# Searching over the biaxial strain in the (100) plane for a wanted strain normal to the plane of CoPdPt2Si4 (Pm)

We look for the biaxial strain in the (100) plane at which CoPdPt2Si4 (Pm) has a strain normal to the plane of 0.939 %. A result within 0.200 % of this counts as a match. All runs use PET-OMat-S in UPET 0.3.1. The settings available to us are limited to -2, -1, +1 and +2 %, so the search has to stay within these values.

Our first calculation is at +2 %, and the result is −1.654 %.

At this point the result is too low. Here a basic fact helps us: a crystal that is stretched in a plane usually gets thinner across it. Following it, we choose +1 % for the next run and obtain −0.879 %.

A straight line through the last two runs reaches the target at about −1.3 %. The nearest setting available is −1 %, and it gives 1.056 %.

Because this is within the tolerance, the search is finished after three runs.